Task: find the strain along [1-100] under uniaxial stress that brings the Fermi velocity of HfTeSe (P3m1) to 3.787 ×10⁵ m/s. The result may deviate by 0.050 ×10⁵ m/s. We compute with PBE+D3(BJ) in VASP 6.6.1. The available settings are -3, -1.5, 0, +1.5 and +3 %. No others can be used.

A run at -3 % comes first. It returns 4.689 ×10⁵ m/s. An extreme setting was tried first. The value there is too high. Only one direction is left open. Setting -1.5 % is run next. It yields 4.445 ×10⁵ m/s. A linear estimate puts the target at about +2.5 %. The closest setting we can use is +3 %. This yields 3.765 ×10⁵ m/s. The target of 3.787 ×10⁵ m/s is met within the tolerance. The search stops here.